We sought to identify which of 13 crystals that contain silver has a minimum direct gap of 3.36 eV, to within 0.10 eV, by calculating the minimum direct gap of one candidate at a time with r2SCAN+D3(BJ) in GPAW. Prior to these calculations, all structures were relaxed with PBEsol. The mean atomic mass of every candidate is known in advance and is given in the following table.

```
candidate  structure  mean atomic mass (u)
In5AgS8        F-43m                    67
AgBiS2          R-3m                    95
AgCl       rock salt                    72
KAg2PS4        I-42m                    52
Cu3AgO2         R-3m                    55
CuAg2Br3       P-3m1                    86
NaAgCl2          R3m                    50
KAgCl2            Cm                    54
AlAgO2          R-3m                    42
LiAgCl2          R3m                    46
Ag3AsS3          R3c                    71
K2GaAgCl6      Fm-3m                    47
GaAgTe2        I-42d                   108
```

Among crystals that contain silver, earlier results show that a higher mean atomic mass generally goes with a smaller minimum direct gap. This trend guided the choice of candidates.

We began with K2GaAgCl6, for which the minimum direct gap was calculated to be 1.18 eV. Since the value was too low, AlAgO2 was calculated next, its mean atomic mass of 42 u being lower. The result was 3.33 eV. As the value lies within the tolerance, this is the crystal sought, found after two runs.